**Screening crystals of four elements for a target degree of spin polarisation near the Fermi level**

Among 10 crystals of four elements, one with a degree of spin polarisation near the Fermi level of 92.5 %, within 4.0 %, is sought. Calculations use PBEsol in VASP, one candidate per run. The table lists the mean nearest-neighbour distance of every candidate, taken from earlier calculations.

```
candidate            mean nearest-neighbour distance (Å)
Al4Co2NiIr (P4/mmm)                                2.485
RbKMn2O3 (R-3m)                                    2.186
LaMgTiO4 (I4mm)                                    1.922
Ba2PrSbO6 (Fm-3m)                                  2.241
Fe2BiPO6 (R3m)                                     1.813
FeCo2Ni4Pt (P-4m2)                                 2.468
CaCrMoO6 (P312)                                    1.949
FeNi2Ir3Si3 (P3m1)                                 2.317
MnCo2Ni4Pd (Pmm2)                                  2.467
TiMnPb2O6 (P4/mmm)                                 2.070
```

Earlier results for crystals of four elements mostly pair a larger mean nearest-neighbour distance with a lower degree of spin polarisation near the Fermi level. The next candidate is chosen on that basis. Al4Co2NiIr is calculated first and gives 31.1 %. The result is below target. Next is TiMnPb2O6, with a smaller mean nearest-neighbour distance of 2.070 Å, giving 93.7 %. TiMnPb2O6 meets the target with 93.7 %, after two runs.